Calculations with PBE in VASP were performed for one candidate at a time, in order to identify among 11 crystals that contain chlorine one whose maximum zone-centre phonon frequency without LO shift is 245.36 cm⁻¹, within 9.00 cm⁻¹. The candidates are listed below together with their known mean atomic mass.

```
candidate	structure	mean atomic mass (u)
SnClF	P4/nmm	58
Ni3P2Cl2	C2/m	44
Hf2Si2PCl	P4mm	80
CsRbCl2	P4/mmm	72
Cu3Ag2BrCl4	R3m	63
BaCNClO	P2_1/m	43
Cs3RbCl4	Cmmm	78
LiCrAsCl	P3m1	42
PbClF	P6_3/mmc	87
CsHgCl3	cubic perovskite	88
Cr2PCl	P-4m2	43
```

Earlier results for crystals that contain chlorine show that those with a higher mean atomic mass mostly have a lower maximum zone-centre phonon frequency without LO shift. This relation was used to guide the choice of candidates.

The search was begun with Cr2PCl, for which 374.42 cm⁻¹ was obtained.

A crystal with a higher mean atomic mass was needed after this high value, and Ni3P2Cl2, at 44 u, was calculated, giving 372.88 cm⁻¹.

Too high a result led to the choice of a crystal with a higher mean atomic mass, namely SnClF (58 u), which yielded 274.69 cm⁻¹.

According to a linear estimate, a mean atomic mass of about 62 u is required. The nearest candidate left is Cu3Ag2BrCl4, at 63 u, which gave 244.47 cm⁻¹.

This crystal was therefore identified as the one sought, after four runs.